Locating a desired value of effective hole mass among crystals that contain gallium

To find which of 9 crystals that contain gallium reaches an effective hole mass of 2.9 mₑ to within 0.1 mₑ, candidates were calculated in turn using PBEsol as implemented in VASP. The crystal structures used in these calculations had previously been relaxed with PBE.

The table below lists the candidates together with their band gap, taken from earlier calculations.

```
candidate            band gap (eV)
Al5GaInAs6P (Cm)               1.1
AlGaInN3 (P3m1)                0.8
Al3GaP4 (P-43m)                1.5
Lu3ScAl2Ga2O12 (R3)            4.1
GaAl3N4 (Cm)                   3.3
AlGa4As5 (I-4m2)               0.4
Al2GaInN4 (Cm)                 1.7
AlGaIn2N4 (Cm)                 0.7
YSc2GaN4 (R3m)                 0.5
```

Among crystals that contain gallium, a larger band gap has in earlier results mostly gone with a larger effective hole mass, which served as a guide in choosing the next candidate.

The first candidate is AlGa4As5, whose effective hole mass comes out as 0.1 mₑ.

Since the value falls short of the target, the next candidate is GaAl3N4, whose band gap is larger at 3.3 eV. Its result is 0.6 mₑ.

This is too low, so a crystal with a larger band gap is taken next: Lu3ScAl2Ga2O12, with a band gap of 4.1 eV. It gives 2.9 mₑ.

Its result meets the target of 2.9 mₑ within the tolerance, which identifies it as the crystal sought.